**Search among films that contain iridium for a specified density of states near the Fermi level**

The aim is to identify which of 12 films that contain iridium has a density of states near the Fermi level of 1.35 states/eV per atom, within 0.04 states/eV per atom. The density of states near the Fermi level is calculated for one candidate at a time with PBEsol in VASP 6.6.1.

The mean nearest-neighbour distance of each candidate is known from earlier calculations and is listed below.

| candidate | crystal structure | film | mean nearest-neighbour distance (Å) |
|---|---|---|---|
| IrRu(11-20) | WC type | 9.5 Å | 2.5872 |
| NiPd2IrSi2(11-20) | P3m1 | 7.9 Å | 2.3638 |
| Ni2Ir3(100) | C2/m | 11.3 Å | 2.5352 |
| Ir3Ru2(001) | – | 10 Å, Ru at the surface | 2.6248 |
| CoIrSi4(11-20) | R-3m | 3.9 Å | 2.2747 |
| Al2CuIr(10-10) | P6_3mc | 10.8 Å | 2.4656 |
| NiIrRuSi6(100) | Imm2 | 3.9 Å | 2.3334 |
| Pt2Ir3(001) | – | 10 Å, Pt at the surface | 2.6993 |
| PtIrSi2(010) | P2_1/m | 3.5 Å | 2.3499 |
| PdIr(11-20) | R-3m | 8.2 Å | 2.6125 |
| PtIrGe2(100) | Pmn2_1 | 3.7 Å | 2.4634 |
| CdCoIrSi(110) | P4mm | 6.0 Å | 2.4520 |

In earlier results for films that contain iridium, the mean nearest-neighbour distance and the density of states near the Fermi level mostly rise together: a larger mean nearest-neighbour distance goes with a higher density of states near the Fermi level. This trend is used in selecting the next candidate. CdCoIrSi(110) was calculated first and yielded 0.89 states/eV per atom. To bring the value up, the next pick had a larger mean nearest-neighbour distance. It was IrRu(11-20), whose mean nearest-neighbour distance was 2.5872 Å, and the result was 1.37 states/eV per atom. This crystal reproduces 1.35 states/eV per atom within the tolerance and is therefore the one that was looked for.